The strain along [001] under uniaxial stress at which the uniaxial stress of Fe3CoB4 (Pm) attains -4.75 GPa, within 0.50 GPa, was located by means of PBEsol calculations in VASP. Runs are available at -2, -1, +1 and +2 % and at no other settings.

We began at +1 %, which yielded 2.31 GPa. The current result was too high, and given that more stretching needs more tensile stress, the appropriate next setting was -2 %. This run returned -4.50 GPa. The result is within the tolerance, and no further runs were needed. In total the search took two runs.